This example shows how to search for the strain along [001] under uniaxial stress that brings the mean nearest-neighbour distance of SrCaZrTiO6 (P-42c) to 2.0698 Å, within 0.0009 Å. Each run is an LDA calculation in the unnamed plane-wave code. Runs are possible at -1, 0, +1 and +2 %, and at no other settings in between or beyond these.

We begin at 0 %, which gives 2.0638 Å. At the moment the value is too low. It helps to recall that stretching a crystal usually moves its atoms apart. Following this, we choose +2 %, and the result is 2.0759 Å.

A straight line through the last two runs reaches the target at about +1.0 %. The nearest setting available is +1 %, which gives 2.0697 Å. That falls within the tolerance, and the search is complete.